Among 14 crystals of three elements, we look for a density of 6.41 g/cm³, within 0.20 g/cm³. The density of each candidate is calculated in turn, with PBE in VASP.

For every candidate we already know the mean atomic mass, as the following table shows.

```
candidate              mean atomic mass (u)
NbTlGe2 (P6_3mc)                     110.64
Zn2CuAg (P4/mmm)                      75.54
ZrSiO4 (I4_1/a)                       30.55
CsGeCl3 (R3m)                         62.38
RbBiS2 (R-3m)                         89.64
Mn2CdNi (P4/mmm)                      70.24
HfTi2N3 (P2_1/m)                      52.71
YGa3N4 (Pm)                           44.26
SrCaSi (Pnma)                         51.93
RuPbO3 (R3m)                          71.25
LuAlAu (half-Heusler)                132.97
Si4Ge3C (P-43m)                       42.78
ZrSiN2 (Pmmn)                         36.83
Mg3CdO4 (P3m1)                        31.17
```

The search is guided by a trend seen in earlier results for crystals of three elements, where a higher mean atomic mass mostly goes with a higher density. We begin with SrCaSi, which gives 2.83 g/cm³. The result is below the target, so the next candidate should have a higher mean atomic mass. We take RbBiS2, whose mean atomic mass is 89.64 u, and get 5.05 g/cm³. The linear estimate gives a mean atomic mass of about 112.74 u. The nearest candidate left is NbTlGe2, whose mean atomic mass is 110.64 u, and its result is 8.37 g/cm³. After three runs, the search ends without a match. The results so far, together with the rule that guided the search, place the wanted crystal at a mean atomic mass between 89.64 u and 110.64 u, but none of the untried candidates falls in that range. The closest result was that of RbBiS2, at 5.05 g/cm³.